Among 10 single layers, we search for one with an electron affinity of 2.590 eV within 0.090 eV, calculating each candidate separately with PW91 in GPAW.

Earlier calculations give the following values of band gap for the candidates.

| candidate | band gap (eV) |
|---|---|
| GeTe | 0.88 |
| HfTe2 | 0.00 |
| PbO2 | 1.34 |
| Ge2TeS | 1.13 |
| MoSe2 | 1.42 |
| ZrSe2 | 0.51 |
| PtSe2 | 1.34 |
| AlP | 2.30 |
| CaI2 | 3.92 |
| Mg3Br5Cl | 4.85 |

Here we rely on earlier results for single layers, in which a larger band gap mostly goes together with a smaller electron affinity.

A first calculation on ZrSe2 returns 5.173 eV. Too high, then. Next is AlP, whose band gap of 2.30 eV is larger, and it yields 3.089 eV. To bring the result down, the search picks a crystal with a larger band gap: CaI2 (3.92 eV). It gives 2.873 eV. To bring the value down, Mg3Br5Cl is calculated (band gap 4.85 eV, larger): 2.630 eV. Here we have found the crystal in question, and no further run is needed.